## Screening crystals of space group P4/mmm for a target effective electron mass

Which of 11 crystals of space group P4/mmm has an effective electron mass of 0.06 mₑ, within 0.01 mₑ? The effective electron mass is calculated with LDA in Quantum ESPRESSO, one candidate at a time. The table lists the band gap of each candidate, as obtained in earlier calculations.

\begin{tabular}{lr}
\hline
candidate & band gap (eV) \\
\hline
SrCaZr2O6 & 3.307 \\
BaSrZr2O6 & 3.232 \\
Ba2TeS & 1.435 \\
SrCaHf2O6 & 3.721 \\
CaMg2PN & 0.328 \\
NaTaSO2 & 1.276 \\
BaSrTi2O6 & 1.814 \\
Zr3HfO8 & 3.384 \\
Ba3ZrHf2O9 & 3.338 \\
SrCaSn2O6 & 1.837 \\
Ca2ZrHfO6 & 3.433 \\
\hline
\end{tabular}

For crystals of space group P4/mmm, earlier results link a larger band gap mostly to a larger effective electron mass. The search uses this to choose candidates.

For Zr3HfO8, the first candidate, the effective electron mass is 0.77 mₑ.

The result is too high, so CaMg2PN follows, with a smaller band gap of 0.328 eV. It yields 0.06 mₑ.

The value falls inside the tolerance, so the search stops with this crystal.